Matching a required effective electron mass within a set of crystals that contain aluminium

The task: among 14 crystals that contain aluminium, find one with an effective electron mass of 0.175 mₑ, give or take 0.010 mₑ. Each candidate is calculated separately with GLLB-SC, using GPAW. All crystal structures were first relaxed with PBE, and the calculations were then done on those structures.

The table below lists the minimum direct gap of each candidate, known from earlier calculations.

```
candidate           minimum direct gap (eV)
Al2GaSb3 (P3m1)                        0.80
Ga3AlN4 (Pm)                           3.62
AlCo4CuSe8 (F-43m)                     0.84
Al4AsP3 (Amm2)                         2.54
AlIn2P3 (I-4m2)                        2.21
AlIn2As3 (I-4m2)                       0.66
AlGa6InP8 (Pm)                         2.25
GaAlP2 (R3m)                           2.88
Ga3AlN4 (Pc)                           3.67
YAl4BN6 (P3m1)                         4.27
AlGa2InO6 (R3)                         4.64
AlTlH4 (I4/mcm)                        1.25
AlGaBN3 (P3m1)                         4.91
K2AlAgCl6 (Fm-3m)                      4.44
```

Earlier results for crystals that contain aluminium show that those with a larger minimum direct gap mostly have a larger effective electron mass. We use this to guide the choice. As a first try we take AlIn2As3. The calculated effective electron mass is 0.039 mₑ. Since the result is too low, AlGa6InP8 comes next. Its minimum direct gap of 2.25 eV is larger. The calculation gives 0.171 mₑ. That matches the target of 0.175 mₑ, so the search ends with this crystal.